# A target formation energy sought across crystals that contain tin

Out of 12 crystals that contain tin, the search looks for one with a formation energy of −0.3748 eV/atom ± 0.0500 eV/atom. Each candidate is calculated in turn with r2SCAN+D3(BJ) in VASP. The candidates and their known mean atomic mass are as follows.

```
candidate      structure  mean atomic mass (u)
TiSnSe3S              Pm                 72.59
HfSnSeS3            P3m1                 78.73
SnBiPS6               R3                 61.22
TiSnTe2Se2            Pm                 96.62
Sn2Te3S               Cm                108.71
Hf2Sn2Te4SeS3         Pm                106.66
MgSn5O6               Cm                 59.49
SnTeS               P3m1                 92.79
AgAu2Sn             Amm2                155.13
PtSnTe2S2           P2/m                105.52
CdSn5O6               Pm                 66.83
Sn2TeSe3           P-3m1                100.32
```

Among crystals that contain tin, a higher mean atomic mass has mostly gone with a higher formation energy in earlier results, and the search uses this as a guide. For HfSnSeS3, the first crystal calculated, the formation energy is −1.1896 eV/atom. This result is too low. A crystal with a higher mean atomic mass is therefore next. This is Sn2Te3S, with a mean atomic mass of 108.71 u. It gives −0.2052 eV/atom. A linear estimate from the last two results places the target near a mean atomic mass of 103.54 u. The closest remaining candidate is PtSnTe2S2, at 105.52 u, which yields −0.4217 eV/atom. This crystal is the one that was sought, and the search ends here.